I search 12 sheets that contain tungsten for an electron affinity of 4.08 eV ± 0.01 eV, calculating one candidate after another with LDA in VASP 6.6.1.

For each candidate, the mean nearest-neighbour distance is already known from earlier calculations:

```
candidate,form,mean nearest-neighbour distance (Å)
WTe2,single layer,2.702
WMoSeS3,single layer,2.403
W3MoSe2S6,single layer,2.405
WSe2,"parallel, Se over Se",2.512
WMo3Se2S6,single layer,2.400
WMo2Te6,single layer,2.694
W3Se4S2,single layer,2.443
W2MoTe6,single layer,2.694
WS2,"turned 180°, S over S",2.390
W2SeS3,single layer,2.408
WO2,single layer,2.028
W3MoS8,single layer,2.388
```

I rely on a trend from earlier results for sheets that contain tungsten: those whose mean nearest-neighbour distance is larger mostly have an electron affinity that is smaller.

Starting with WO2, I obtain 5.26 eV. Above the target, so the next candidate should have a larger mean nearest-neighbour distance. WSe2, at 2.512 Å, gives 3.87 eV. A straight line through the last two results puts the target at a mean nearest-neighbour distance of about 2.439 Å. Of those left, W3Se4S2 comes nearest (2.443 Å), and it gives 3.80 eV. Against the rule of thumb, W3Se4S2 moved the value away from the target. The mean nearest-neighbour distance does not decide everything. Since the value falls short, I move to a smaller mean nearest-neighbour distance and choose W3MoS8 (2.388 Å). The result is 4.10 eV. The linear estimate from the last two runs is a mean nearest-neighbour distance near 2.392 Å. The closest remaining candidate is WS2, at 2.390 Å. It gives 4.08 eV. At 4.08 eV, WS2 meets the target of 4.08 eV, after five runs.